This section describes a search for the biaxial strain in the (001) plane that brings the density of Ti2Pb2P3F3 (Pmmm) to 6.28 g/cm³, with a tolerance of 0.02 g/cm³. All runs use SevenNet-0 in SevenNet. Runs are restricted to the settings -4.5, -3, -1.5 and 0 %.

The initial setting is 0 %, for which the calculation gives 6.23 g/cm³. Because stretching a crystal usually lowers its density and the current value is too low, -1.5 % is chosen for the next run. It yields 6.35 g/cm³. Neither -1.5 % nor 0 % gives a result within the tolerance, although the target of 6.28 g/cm³ lies between their results and no setting exists between them. The nearest result is 6.23 g/cm³, obtained for 0 %. By straight-line interpolation, the target would be reached at about -0.6 %.